Matching a target product of resistivity and mean free path in MgAg (CsCl type) by varying the pressure

The task is set for MgAg (CsCl type). At which pressure does its product of resistivity and mean free path come to 8.77 ×10⁻¹⁶ Ω m², within 0.04 ×10⁻¹⁶ Ω m²? Calculations with r2SCAN in the unnamed plane-wave code are used to answer this. No settings other than 0, 5, 10 and 15 GPa can be used for the runs.

A first run at 0 GPa gives 9.30 ×10⁻¹⁶ Ω m². Too high a value was returned by the first run. That run had been made at an extreme setting. For this reason the remaining candidates all lie on one side, and 5 GPa is taken next. The result is 9.01 ×10⁻¹⁶ Ω m².

The target is placed at about 9.1 GPa by a straight line through the last two runs. The run at 10 GPa, the nearest setting, gives 8.78 ×10⁻¹⁶ Ω m². At 10 GPa, 8.78 ×10⁻¹⁶ Ω m² is obtained. This meets the target of 8.77 ×10⁻¹⁶ Ω m². In all, three runs were made.